Target: a change in volume per atom of −2.157 % for TaAlGe2O6 (Fm-3m), within 0.100 %. The setting to vary is the pressure. All runs use PET-OMat-S in UPET 0.3.1. The search is limited to 2, 4, 6 and 8 GPa. Runs cannot be made at any other setting.

At 2 GPa, the first calculation gives −1.080 %. Run one sat at the edge of the available settings. It came out too high. The remaining candidates all lie on one side. Next is 6 GPa. Its value is −3.059 %. A linear estimate from the last two runs points to about 4.2 GPa. The closest setting that can be used is 4 GPa. The result there is −2.099 %. The result meets the target of −2.157 % within the tolerance. The search stops after three runs.